I ask at which pressure the mean nearest-neighbour distance of Zr2Ni (I4/mcm) reaches 2.68 Å, within 0.01 Å, and answer this with PBEsol calculations in VASP. Only the settings 0, 2, 4 and 6 GPa could be computed, so the answer has to be chosen from among them.

I start at 4 GPa and obtain 2.65 Å.

At this point my result was too low. It is known that pressure usually brings the atoms closer together, so the next setting I chose was 0 GPa, and it yielded 2.68 Å. This matches the target of 2.68 Å within the tolerance, so I stopped the search after two runs.